### A target density among crystals that contain nitrogen

The aim is a crystal with a density of 5.286 g/cm³, within 0.100 g/cm³, chosen from 8 crystals that contain nitrogen. Candidates are calculated one by one with PBE+D3 in GPAW 26.7.0.

Each candidate comes with a known mean atomic mass, given in this table.

```json
[
  {"candidate": "Al4PN3", "structure": "P3m1", "mean atomic mass (u)": 23},
  {"candidate": "InBPN", "structure": "R3m", "mean atomic mass (u)": 43},
  {"candidate": "GaInN2", "structure": "R3m", "mean atomic mass (u)": 53},
  {"candidate": "Ga3InN4", "structure": "P-43m", "mean atomic mass (u)": 48},
  {"candidate": "B2PN", "structure": "P-6m2", "mean atomic mass (u)": 17},
  {"candidate": "In4PN3", "structure": "P3m1", "mean atomic mass (u)": 67},
  {"candidate": "Ga4PN3", "structure": "P3m1", "mean atomic mass (u)": 44},
  {"candidate": "Ga2AsN", "structure": "P-4m2", "mean atomic mass (u)": 57}
]
```

For crystals that contain nitrogen, I know from earlier results that the density mostly rises with the mean atomic mass. Where I need a higher density, I pick a candidate whose mean atomic mass is higher.

Starting with B2PN, I get 2.203 g/cm³.

Too low, then. I move to Ga3InN4, whose mean atomic mass is higher at 48 u, and get 6.142 g/cm³.

Drawing a straight line through the two latest points, I expect the target at a mean atomic mass of about 41 u. I take InBPN, at 43 u, the nearest one left, and obtain 5.103 g/cm³.

From a linear estimate based on the last two results, the target should lie near a mean atomic mass of 44 u. The closest remaining candidate is Ga4PN3 (44 u). It gives 5.256 g/cm³.

That meets the target 5.286 g/cm³ within the tolerance, so the search ends with this crystal.